Finding the biaxial strain in the (001) plane that gives Ge (diamond) a wanted volume per atom

Here we search for the biaxial strain in the (001) plane that gives Ge (diamond) a volume per atom of 24.572 Å³, within 0.070 Å³, using PBE in VASP. Keep in mind that runs can be done at -2.4, -1.2, 0, +1.2 and +2.4 % and nowhere in between.

Start with 0 %: the result is 24.161 Å³.

The current value is too low. Since stretching a crystal usually gives it more volume, we choose +1.2 %, and the result is 24.523 Å³. This is within the tolerance, so the search stops here.